At which biaxial strain in its plane does the band gap of SnS (single layer) reach 1.47 eV, within 0.01 eV? We answer this with BLYP calculations in Quantum ESPRESSO. The crystal structures were relaxed with PBEsol before these calculations. The calculations can be set up for the following settings and no others: -0.75, 0, +0.75 and +1.5 %.

We start at 0 % and obtain 1.34 eV.

This is too low, and one run does not show which way to go. A second run at +1.5 % gives 1.49 eV.

The target is bracketed by 0 % and +1.5 %. A run at +0.75 % gives 1.46 eV.

The result lies within the tolerance, and the target of 1.47 eV is met after three runs.

The exact value 1.47 eV would lie at about +1.000 %, interpolating between the runs.